Which of 10 crystals of space group C2/m has a maximum lasting d-shell moment of 4.896 μB, within 0.100 μB? The maximum lasting d-shell moment is calculated for one candidate at a time with PBEsol+DMFT in w2dynamics. The crystal structures were relaxed beforehand with a different method, HSE06. The DMFT results are for the paramagnetic state at 600 K. Earlier calculations give the maximum instantaneous d-shell moment of each candidate, as listed below.

```
candidate  max. instantaneous moment of a d shell (μB)
V2Zn2O7                                          1.468
Ba2CuP2O8                                        0.938
Sr2ScRuO6                                        2.649
Co2As2O7                                         2.936
Ca2LuRuO6                                        2.692
Ca2YRuO6                                         2.703
NbAlO4                                           1.373
Mn2As2O7                                         4.880
Ca2ScRuO6                                        2.667
MgVO2                                            2.963
```

Among crystals of space group C2/m, a larger maximum instantaneous d-shell moment mostly goes with a larger maximum lasting d-shell moment, as earlier results show. We use this to choose among the candidates.

1. Starting with Sr2ScRuO6, we obtain 2.332 μB.
2. Too low. Following the rule of thumb, we pick Mn2As2O7, with a larger maximum instantaneous d-shell moment of 4.880 μB. The result is 4.866 μB.

This result is within the tolerance, so this is the crystal being sought.